Among 11 point defects in crystals that contain tungsten, I looked for one with a substitution energy of 1.5 eV (within 0.1 eV), calculating candidates one by one with PBE in Quantum ESPRESSO.

Earlier calculations provide the distance to the site's neighbours for every candidate, as shown in the following table.

| candidate | crystal structure | defect | mean distance to neighbours (Å) |
|---|---|---|---|
| AlOs2W | Heusler | Pb-doped, cell of 32 atoms | 2.76 |
| WSiC2 | R3m | Cr-doped, cell of 28 atoms | 2.01 |
| Al10WMo | P312 | Cd-doped, cell of 36 atoms | 2.85 |
| K2WCl6 | Fm-3m | Tl-doped, cell of 36 atoms | 3.54 |
| WN | P6_3/mmc | In-doped, cell of 32 atoms | 2.40 |
| WMoN2 | P6_3/mmc | Ta-doped, cell of 32 atoms | 2.24 |
| WSi2 | I4/mmm | Al-doped, cell of 27 atoms | 2.65 |
| ZrHfW4 | F-43m | Mo-doped, cell of 24 atoms | 3.18 |
| WMoO6 | P4/nmm | V-doped, cell of 32 atoms | 1.84 |
| WSiGe | I4mm | Cr-doped, cell of 27 atoms | 2.65 |
| Cr2WMoN4 | P3m1 | Ti-doped, cell of 32 atoms | 2.19 |

Earlier results for point defects in crystals that contain tungsten show that those with a larger distance to the site's neighbours mostly also have a higher substitution energy, and this is used to guide the choice of candidates.

Starting with Cr-doped WSiGe, the result is 0.2 eV.

The value is too low. Moving to a larger distance to the site's neighbours, the next candidate was Cd-doped Al10WMo, with 2.85 Å, and it gave 1.4 eV.

This crystal is accordingly the one that was being looked for, and no further candidates need to be examined.